The aim is to find, among 8 crystals of three elements, one with a transverse speed of sound of 2.347 km/s to within 0.100 km/s. Candidates are calculated one after another using PBEsol in the unnamed code. Known from earlier calculations, the mean nearest-neighbour distance of the candidates is as follows.

| candidate | structure | mean nearest-neighbour distance (Å) |
|---|---|---|
| Nb5MoN6 | P-6m2 | 2.1802 |
| Al2In3As5 | Imm2 | 2.5094 |
| TiTaGe2 | R-3m | 2.5669 |
| TiVB2 | P4/mmm | 2.1765 |
| LiCoO2 | R-3m | 1.9515 |
| Hg6Se5S | R3 | 2.6049 |
| Ta2VN3 | P-62m | 1.9917 |
| B4PN3 | P-43m | 1.6596 |

Earlier results for crystals of three elements show that those with a larger mean nearest-neighbour distance mostly have a lower transverse speed of sound, and this guides the choice.

1. As a starting point, B4PN3 is calculated, giving a transverse speed of sound of 8.957 km/s.
2. Since the result exceeds the target, the next candidate is Hg6Se5S, with a larger mean nearest-neighbour distance of 2.6049 Å. Its result is 1.328 km/s.
3. The last two results, on a straight line, point to a mean nearest-neighbour distance near 2.4786 Å. Among the candidates not yet calculated, Al2In3As5 (2.5094 Å) lies nearest and gives 2.510 km/s.
4. According to a linear estimate from the last two results, the target corresponds to a mean nearest-neighbour distance of about 2.5226 Å. The nearest remaining candidate is TiTaGe2, at 2.5669 Å, which yields 2.411 km/s.

Since its value falls within the tolerance, this crystal is the one sought.